### Which of the crystals of four elements has the wanted bulk modulus?

Which crystal has a bulk modulus of 96 GPa, within 7 GPa? There are 10 crystals of four elements to choose from. We calculate the bulk modulus for one at a time, with MACE-MPA-0 in MACE 0.3.16. Start with what is known. Earlier calculations give the following mean nearest-neighbour distances for the candidates.

```
candidate,structure,mean nearest-neighbour distance (Å)
HfSiSn2O8,P-1,1.91
AlGaInAs3,Imm2,2.52
Zn6CdTe5Se2,R3m,2.62
Ba2SnPbO6,Fm-3m,2.28
ZrZn2SiO6,R3,1.88
Sc2GeSnO7,Cm,1.89
Al3In2As4N,Cm,2.31
CoCuAgIr,P3m1,2.58
ZrHfPtP,P2_1/m,2.60
ZrNbCN,P4/nmm,2.21
```

Earlier results for crystals of four elements show that those with a larger mean nearest-neighbour distance mostly have a lower bulk modulus. We use this to choose the next candidate.

1. First we calculate Zn6CdTe5Se2. This gives 45 GPa.
2. This is too low. So we pick a crystal with a smaller mean nearest-neighbour distance: Al3In2As4N, with 2.31 Å. It gives 74 GPa.
3. The value is below the target. The next candidate should have a smaller mean nearest-neighbour distance. We take ZrNbCN, whose mean nearest-neighbour distance is 2.21 Å. The result is 289 GPa.
4. Fit a straight line to the last two results. The target then lies at a mean nearest-neighbour distance of roughly 2.30 Å. So we take Ba2SnPbO6, whose mean nearest-neighbour distance is 2.28 Å. It gives 120 GPa.

The results so far and the search rule place the wanted mean nearest-neighbour distance between 2.28 Å and 2.31 Å. None of the untried candidates has a mean nearest-neighbour distance in that range. The closest result was that of Al3In2As4N, at 74 GPa. The search ends here after four runs.